We determine the pressure for which the volume per atom of TiAl (P4/mmm) comes to 15.36 Å³, within 0.05 Å³, by a sequence of calculations with PBEsol in Quantum ESPRESSO. At settings other than 0, 3, 6 and 9 GPa, no runs could be done.

The first run, at 0 GPa, gives 15.75 Å³.

It is known that pressure lowers the volume per atom. With the current value too high, the search therefore moves to 3 GPa, where the result is 15.38 Å³. The deviation from the target is now within the tolerance, and the search is concluded.